Goal: find the strain along [100] under uniaxial stress at which the effective hole mass of Cs2Te3 (Cmc2_1) reaches 1.18 mₑ, within 0.01 mₑ. Calculations with AM05 in SIESTA 5.4.2 are used to answer this. For the structures, a prior r2SCAN relaxation was used. Available settings for the runs: -2, -1, 0, +1 and +2 %, and no others.

First run at 0 %: 1.15 mₑ. That is too low, and one run does not show which way to move, so a second run goes at -1 %. It gives 1.13 mₑ. The last step moved away from the target, so the search turns to +1 % on the opposite side, with 1.18 mₑ. That is within tolerance, so the search stops here.